The task is to find, among 15 crystals that contain nitrogen, a crystal with a minimum direct gap of 2.471 eV, to within 0.090 eV. Each candidate is calculated separately with LAK in VASP. Structure relaxation was done separately, with PBEsol, before these runs. The mean atomic mass of every candidate is already known and is listed below.

\begin{tabular}{lr}
\hline
candidate & mean atomic mass (u) \\
\hline
Y2ScGaN4 (C2/m) & 44 \\
YSc2AlN4 (Pm) & 33 \\
ScAlN2 (R-3m) & 25 \\
Y6ScInN8 (P2/m) & 50 \\
BaSnC2S2N2Cl2 (Pm) & 44 \\
YIn3N4 (C2/m) & 61 \\
Ga2InN3 (C2/m) & 49 \\
Ge2SiN4 (Pm) & 33 \\
ScN (P6\_3/mmc) & 29 \\
InAlN2 (P3m1) & 42 \\
Ge2SiN4 (Cc) & 33 \\
Sc3GaN4 (R-3m) & 33 \\
AlIn2N3 (Imm2) & 50 \\
Sc2AlN3 (P-3m1) & 26 \\
Ge2SnN4 (Pm) & 46 \\
\hline
\end{tabular}

The search is guided by earlier results for crystals that contain nitrogen: where the mean atomic mass is higher, the minimum direct gap is mostly smaller.

For ScN, the first candidate, the calculation gives 1.761 eV. Since the value is below the target, the next choice is ScAlN2, whose mean atomic mass is lower at 25 u. The result is 3.302 eV. The last two results, joined by a straight line, point to a mean atomic mass near 27 u. Running Sc2AlN3, whose mean atomic mass of 26 u is the nearest among those left, gives 2.519 eV. The result matches the target of 2.471 eV, so this is the crystal sought. The search ends after three runs.